# Screening crystals that contain scandium for a target effective electron mass

Among 10 crystals that contain scandium, one was sought whose effective electron mass came to 0.32 mₑ, to within 0.03 mₑ. The candidates were calculated one by one with PBE, using GPAW 26.7.0. The table below lists the band gap of the candidates, taken from earlier calculations.

```
candidate	band gap (eV)
Sc3AlO6 (R3)	4.364
ScInN2 (Pmmn)	1.693
LaScAl2O6 (P-3m1)	3.530
ScBiSO2 (I4mm)	1.663
Sc2AlGaS6 (R3)	1.074
Sc4ZnCdO8 (F-43m)	2.968
Mg2Sc2GaInC4 (I-42m)	0.336
CsRbScInF6 (F-43m)	4.048
LuMgScO4 (I4mm)	2.654
YSc4Al2N7 (C2/m)	0.447
```

In choosing among the candidates, use was made of earlier results for crystals that contain scandium: those with a larger band gap had mostly shown a larger effective electron mass.

The search began with ScBiSO2, which gave 0.50 mₑ. This was too high, so a crystal with a smaller band gap was taken next: Sc2AlGaS6, whose band gap was 1.074 eV. It gave 0.71 mₑ. For Sc2AlGaS6, the value moved away from the target rather than toward it. This showed that the band gap did not decide everything, and the search was continued. As the value was above the target, Mg2Sc2GaInC4 was calculated next, having a smaller band gap, 0.336 eV. It gave 0.22 mₑ. A straight line through the last two results put the target at a band gap of about 0.487 eV. Of the candidates left, YSc4Al2N7 came nearest, at 0.447 eV, and it gave 0.30 mₑ. The crystal examined last was accordingly the one being looked for.